# Matching a target mean nearest-neighbour distance among crystals that contain zinc

To find which of 10 crystals that contain zinc came to a mean nearest-neighbour distance of 2.67 Å, within 0.03 Å, candidates were calculated singly in VASP 6.6.1 with r2SCAN.

The candidates are listed below with their known mean atomic mass.

| candidate | structure | mean atomic mass (u) |
|---|---|---|
| Zn2CdTe3 | Cmc2_1 | 104 |
| Zn4CI4 | I4/mmm | 87 |
| Zn2BeS3 | R3m | 39 |
| Ca2ZnN2 | I4/mmm | 35 |
| Mg4ZnCdO6 | Cm | 31 |
| Mg6ZnO7 | I4/mmm | 23 |
| ZnAg2O4 | I4_1/a | 49 |
| Zn2Cd3Te5 | Imm2 | 111 |
| ZnPb4Te5 | C2/m | 153 |
| MgZn3Cd4Te5Se3 | Pm | 97 |

The choice of candidates followed earlier results for crystals that contain zinc, in which a higher mean atomic mass mostly came with a larger mean nearest-neighbour distance. The search began with MgZn3Cd4Te5Se3, which gave 2.61 Å. To raise the value, Zn2Cd3Te5 was calculated next, its mean atomic mass being 111 u and thus higher. The result was 2.72 Å. From the last two results, a straight line gave a mean atomic mass of about 105 u for the target. Zn2CdTe3, at 104 u, was the nearest remaining crystal and gave 2.68 Å. The search ended here, since this was the crystal that had been sought.